The lattice parameter c of RuAs2 (Pnnm) is to be brought to 2.922 Å, within 0.005 Å, by choosing the pressure. Each run is a PBEsol calculation in VASP. The available settings are 0, 4, 8 and 16 GPa. Runs cannot be performed anywhere else.

We start at 0 GPa and obtain 2.967 Å.

So far the result is too high, and pressure usually shortens the lattice parameters. This points to 4 GPa, where we obtain 2.937 Å.

Not far enough yet. Going on to 16 GPa gives 2.863 Å.

Linearly, the target would lie at about 6.4 GPa. The closest setting available is 8 GPa. It gives 2.910 Å.

The target of 2.922 Å falls between the results for 4 GPa and 8 GPa, which are adjacent settings, yet neither result is within the tolerance. We therefore report the closest, 8 GPa, at 2.910 Å. Linear interpolation between the two places the target at roughly 6.2 GPa.

All the runs mentioned so far are given in the table below, in the order of calculation.

```
pressure (GPa),c (Å)
0,2.967
4,2.937
16,2.863
8,2.910
```